The goal is to find, among 12 crystals that contain molybdenum, a crystal whose formation energy is -1.04 eV/atom to within 0.03 eV/atom. The formation energy was computed with rev-vdW-DF2 in Quantum ESPRESSO 7.5, candidate by candidate.

For each candidate, the mean atomic mass is already available:

```
candidate          mean atomic mass (u)
HfMoTe3Se (P3m1)                    123
MoPI (P6_3mc)                        85
MoSnS4 (P3m1)                        57
Nb3MoSe6S2 (P3m1)                    76
Mo2Se3S (P3m1)                       77
TaWMo2Se8 (P3m1)                     99
ReMo3Te2SeS5 (Pm)                    81
Ta2Mo2Se7S (P3m1)                    95
NbWMo2S8 (Pmm2)                      60
ReW2MoSe8 (Pmm2)                    107
TaNbMo2 (P4/mmm)                    116
TiWMo2Te8 (Cm)                      120
```

Looking at earlier results for crystals that contain molybdenum, those with a higher mean atomic mass tend to have a higher formation energy. I used that to pick candidates. The first candidate is TiWMo2Te8, and its formation energy comes out at -0.24 eV/atom. Too high. Moving to a lower mean atomic mass, the next candidate is NbWMo2S8 (60 u), which gives -1.06 eV/atom. It's within the tolerance, so this is the one. Total: two runs.